**Dependence of the lattice parameter c of KLaHf2O6 (Amm2) on the pressure**

To determine the pressure at which KLaHf2O6 (Amm2) attains a lattice parameter c of 5.7399 Å, within 0.0050 Å, a series of PBEsol calculations was carried out in VASP 6.6.1. Only the settings 0, 2, 4 and 8 GPa can be examined, as the runs are restricted to these values.

The value obtained at 0 GPa, the starting point, is 5.7716 Å.
It is known that pressure usually shortens the lattice parameters. As the result so far was too high, the search continued with 2 GPa, yielding 5.7416 Å.
This is close enough to the target of 5.7399 Å, and the search ended after two runs.